The question addressed is at which thickness of a film with (11-20) faces the mean nearest-neighbour distance of TiNbN2 (P-6m2) reaches 1.99 Å, within 0.01 Å. This is answered by PBE calculations in Quantum ESPRESSO. The choice of setting is confined to 4.4, 5.9, 7.4 and 8.9 Å, as runs cannot be performed anywhere else.

A first run was made at 5.9 Å, giving 2.03 Å. As the value is too high and the direction could not yet be judged, a second run was carried out at 8.9 Å. A value of 2.08 Å was obtained. Since the last step moved away from the target, a run on the other side, at 4.4 Å, was made and gave 1.99 Å. The result lies within the tolerance of the target, and no further runs are made. In total, three runs were required.